### Required strain along [001] under uniaxial stress for a target density in CoNiPt2Si4 (Pm)

The density of CoNiPt2Si4 (Pm) depends on the strain along [001] under uniaxial stress. Target: 9.77 g/cm³, tolerance 0.01 g/cm³. Each run is a PBEsol calculation in VASP. Runs are possible at -1, 0, +1 and +2 % only.

Start at -1 %. Result: 9.80 g/cm³. It is known that stretching a crystal usually lowers its density. The value is too high, so +1 % is the next setting. It gives 9.73 g/cm³. The last two points, joined by a straight line, hit the target near -0.1 %. Next run: 0 %. Result: 9.76 g/cm³. The target was 9.77 g/cm³. This result is within the tolerance, so the search stops.

All runs are listed below in the order they were made.

| strain (%) | density (g/cm³) |
|---|---|
| -1 | 9.80 |
| 1 | 9.73 |
| 0 | 9.76 |